Share of Hg replaced by Zn as a handle on the maximum zone-centre vibration frequency of HgTe (zinc blende)

The goal is a maximum zone-centre vibration frequency of 132.9 cm⁻¹, within 3.0 cm⁻¹, for HgTe (zinc blende). The setting to adjust is the share of Hg replaced by Zn, and each run uses PBEsol in VASP. Runs can only be set up at the following settings: 0, 25, 50, 75 and 100 %.

The search begins at 50 %, which gives 171.2 cm⁻¹. The value is too high. One run alone does not tell the direction, so we try 75 % next and get 176.3 cm⁻¹. Since the last step went the wrong way, we go to 0 % instead and obtain 132.4 cm⁻¹. With this, the result is within the tolerance and we stop after three runs. An interpolated setting for exactly 132.9 cm⁻¹ would be about 0.6 %.